Among 15 crystals of space group R-3, the search looks for one whose band gap comes to 0.864 eV, give or take 0.200 eV, calculating candidates one by one with LDA (VWN) in FLEUR MaX-R8.1. All values refer to crystal structures that were relaxed beforehand with PBEsol.

The table below lists the mean atomic mass of each candidate, which is already known.

```
candidate  mean atomic mass (u)
Sc2O3                      27.6
Ba2BiSbO6                  70.1
MgTiB2O6                   19.0
CdSnO3                     55.8
TiZnBr6                    74.1
Hf3GeO8                    61.3
LiAsF6                     24.5
La2AlRuO6                  50.2
Li8HfO6                    22.0
MgHfB2O6                   32.0
AlInO3                     38.0
Sn                        118.7
ScInO3                     41.6
CaSnO3                     41.4
In6TeO12                   53.1
```

The choice is guided by a trend seen in earlier results for crystals of space group R-3: those with a higher mean atomic mass mostly have a smaller band gap. First in line is Ba2BiSbO6, with a calculated band gap of 1.825 eV. Since the value is above the target, the search moves to a crystal with a higher mean atomic mass, namely TiZnBr6 (74.1 u), which gives 0.996 eV. This result is close enough to the target of 0.864 eV, which makes this crystal the one sought.